The share of As replaced by Sb at which the mean nearest-neighbour distance of AlIn3As4 (P-43m) reaches 2.5675 Å within 0.0090 Å is sought. It is determined by MACE-MPA-0 calculations with MACE. Calculations can be carried out only at 0, 25, 50, 75 and 100 %.

The first run, at 75 %, gives 2.6600 Å. Since the result is too high and one run does not show the direction, 100 % is tried next. The result is 2.7572 Å. Linear estimation from the last two runs gives about 51 %. The run is made at 50 %, the closest available, with the result 2.6319 Å. The linear estimate based on the last two runs is 24 %. Taking the nearest available setting, 25 %, yields 2.5987 Å. From a straight line through the last two results, the target is expected at about 2 %. The run at 0 %, the nearest possible, gives 2.5691 Å. Since the target is reached within the tolerance, the search is complete.